## Selecting, from crystals with the zinc-blende structure, a crystal of given density

The question considered here is which of 11 crystals with the zinc-blende structure reaches a density of 6.298 g/cm³ to within 0.100 g/cm³. Calculations in the unnamed code with LDA address it, candidate by candidate.

For all candidates, the mean atomic mass is known in advance and is given below.

```
candidate  mean atomic mass (u)
GaN                        41.9
SiI                        77.5
SiC                        20.0
ZnSe                       72.2
BeS                        20.5
BAs                        42.9
InAs                       94.9
GaSb                       95.7
AgI                       117.4
BeTe                       68.3
PbSe                      143.1
```

The choice of candidates draws on earlier results for crystals with the zinc-blende structure, which indicate that a higher mean atomic mass mostly goes together with a higher density. Starting with GaSb, the calculated density is 5.748 g/cm³. The result is below the target, which points to a crystal with a higher mean atomic mass. For AgI, with a mean atomic mass of 117.4 u, the value obtained is 6.095 g/cm³. A linear estimate from the last two results puts the target near a mean atomic mass of 130.1 u. The closest remaining candidate is PbSe (143.1 u), which yields 6.310 g/cm³. The deviation from the target lies within the tolerance. This crystal is accordingly the one sought, found after three runs.